This protocol describes a search through 11 single layers for an ionisation energy of 6.69 eV, within 0.10 eV. The candidates are calculated one by one with VASP at the LAK level. The calculations used structures that had first been relaxed with r2SCAN. We begin from values obtained in earlier calculations. The band gap of each candidate is shown below.

```
candidate	band gap (eV)
ZrMo2O8	3.8
Cr2AsPS8	1.1
PbBi2Te4	1.4
CrAsS4	1.0
Mo2TeS3	1.6
Mo2TeSe2S	1.5
CrClO	1.9
CrPS4	1.7
Mo2TeSe3	1.5
MgAl2H8	5.4
Ge3Sb2O9	4.8
```

Among single layers, a larger band gap mostly goes with a higher ionisation energy, as earlier results show. We use this to choose which candidate to calculate. We begin with Mo2TeSe3. Result: 5.28 eV. We are below the target and go to a larger band gap: the calculation for CrClO, with a band gap of 1.9 eV, yields 6.75 eV. This value matches the target of 6.69 eV, so the crystal is the one sought, and we stop here.